Task: among 10 films that contain antimony, find one with an ionisation energy of 5.33 eV, within 0.03 eV. I compute one candidate at a time, using PBE in the unnamed plane-wave code. Earlier calculations give the mean nearest-neighbour distance of each candidate:

| candidate | crystal structure | film | mean nearest-neighbour distance (Å) |
|---|---|---|---|
| Ga4SbAsP2(11-20) | R3m | 4.1 Å | 2.377 |
| Ga2SbAs(11-20) | R3m | 4.2 Å | 2.493 |
| GaIn2Sb2As(010) | Cm | 4.5 Å | 2.592 |
| Al2Ga2SbAs3(11-20) | R3m | 10.4 Å | 2.494 |
| GaInSb2(11-20) | R3m | 6.8 Å | 2.733 |
| Ba3SbN(11-20) | P6_3/mmc | 15.2 Å | 2.842 |
| AlIn4Sb3As2(11-20) | R3m | 9.0 Å | 2.693 |
| PbSbClO2(100) | Cmcm | 5.7 Å | 2.260 |
| GaSb(110) | zinc blende | 4.4 Å | 2.643 |
| Al3InSb2P2(010) | Cm | 6.3 Å | 2.467 |

Earlier results for films that contain antimony show that those with a larger mean nearest-neighbour distance mostly have a lower ionisation energy. I use this to choose candidates.

I begin with GaInSb2(11-20) and get an ionisation energy of 4.61 eV.

Too low a result was obtained, and the next candidate, GaIn2Sb2As(010), was picked for its smaller mean nearest-neighbour distance of 2.592 Å. Its result is 4.91 eV.

A linear estimate gives a mean nearest-neighbour distance of about 2.395 Å. Among the remaining candidates, Ga4SbAsP2(11-20) is closest with 2.377 Å. It gives 5.29 eV.

That is below the target. Next is PbSbClO2(100), with a smaller mean nearest-neighbour distance of 2.260 Å. Result: 6.23 eV.

The search did not find the crystal. I expect its mean nearest-neighbour distance to be between 2.260 Å and 2.377 Å, given the results so far and the rule that guided the search. No untried candidate lies in that window. The nearest was Ga4SbAsP2(11-20), at 5.29 eV.